The target is a band gap of 0.59 eV for Al2SbAs (P-4m2), within 0.01 eV. The setting to vary is biaxial strain in the (001) plane. Each run uses revPBE in SIESTA. The settings at which a calculation may be performed are restricted to 0, +1, +2 and +3 %.

At 0 %, the first run yields 0.79 eV. The first run used a setting at one end of the range. Its result was too high. Only settings on one side remain. The next run uses +1 %. It gives 0.78 eV. The value moved toward the target. It did not reach it. A run at +2 %, further in the same direction, gives 0.70 eV. Draw a straight line through the last two results. It meets the target near +3.4 %. The closest setting is +3 %, which gives 0.60 eV. The target is 0.59 eV, and this is within the tolerance. We stop here.